### Which thickness of a film with (001) faces gives Li4PH (I4_1/a) the wanted band gap

The aim is the thickness of a film with (001) faces at which the band gap of Li4PH (I4_1/a) comes to 1.76 eV, within 0.01 eV. The runs use MS2 in GPAW 26.7.0. Before these calculations, all structures had been relaxed with r2SCAN. The accessible settings are limited to 6, 9, 12.1 and 15.1 Å.

Run one, at 12.1 Å: 1.65 eV.

One run cannot show the direction for a value below the target. A run at 9 Å is added and gives 1.77 eV.

The result lies close enough to 1.76 eV, within the tolerance, and the search is complete.